**Locating the strain along [0001] under uniaxial stress at which NiBi (NiAs type) attains a required transverse strain**

At which strain along [0001] under uniaxial stress does the transverse strain of NiBi (NiAs type) come to 0.7 % within 0.1 %? This was determined from a series of LDA calculations performed with CP2K 2026.2. Runs are available at -2, -1, +1 and +2 % and at no other settings.

The initial setting of +2 % results in -0.7 %.

Given that a crystal that is stretched in one direction usually shrinks across it, and that the value found so far is too low, the search continues at +1 %. The result there is -0.4 %.

A straight line through the last two runs reaches the target at about -2.7 %. The nearest available setting is -2 %, which gives 0.7 %.

As this falls within the tolerance, the search stops, having taken three runs in total.